# Setting the median optical transition energy of Ga2S3 (Cc): a search over share of Ga replaced by In

The question is which share of Ga replaced by In brings the median optical transition energy of Ga2S3 (Cc) to 6.100 eV, within 0.030 eV. Calculations with r2SCAN in VASP 6.6.1 answer it. Runs are available only at 0, 25, 50, 75 and 100 %.

The first run, at 0 %, gives 6.497 eV.

Run one sat at the edge of the available settings and came out too high. With one side left to search, 25 % is next. Result: 6.331 eV.

By a linear estimate the target lies at about 60 %. The next run is at the nearest available setting, 50 %: 6.230 eV.

A straight line through the last two runs reaches the target at about 82 %. The nearest available setting, 75 %, gives 6.098 eV.

The target is 6.100 eV, and this result is within tolerance. The search ends after four runs.